# Finding the biaxial strain in the (001) plane at which TiSi2 (Fddd) has a desired density

This study addressed the biaxial strain in the (001) plane required for a density of 4.129 g/cm³ in TiSi2 (Fddd), within 0.020 g/cm³. The density was calculated with PET-OMAD-S using UPET. Only the settings -2.4, -1.2, 0, +1.2 and +2.4 % were available for the calculations.

The search began at 0 %, which gave 4.176 g/cm³. The next step followed from the fact that stretching a crystal usually lowers its density. Given that the value so far was too high, +2.4 % was evaluated and produced 4.013 g/cm³. A linear estimate from the last two runs placed the target near +0.7 %. The run at +1.2 %, the closest available setting, yielded 4.094 g/cm³. Although the target of 4.129 g/cm³ lay between the results for the neighbouring settings 0 % and +1.2 %, neither was within the tolerance, and the search therefore found no suitable setting. The best result was 4.094 g/cm³, for +1.2 %. Interpolating linearly between the two gave an estimate of about +0.7 %.

The runs were performed in the sequence given in the following table.

```
strain (%)  density (g/cm³)
0                     4.176
2.4                   4.013
1.2                   4.094
```